Biaxial strain in the (001) plane required for a target volume per atom in MgZnO2 (Cmmm)

The task is to find the biaxial strain in the (001) plane at which the volume per atom of MgZnO2 (Cmmm) reaches 13.07 Å³, within 0.02 Å³. This is determined by calculations with PBE in VASP 6.6.1. Permitted settings for the runs: -1.6, -0.8, 0, +0.8 and +1.6 %.

A first calculation at +0.8 % yields 12.94 Å³. Stretching a crystal usually gives it more volume, and the value so far is too low. The next run accordingly uses +1.6 % and yields 13.06 Å³. The result is within the tolerance, so no further runs are needed. Total: two runs.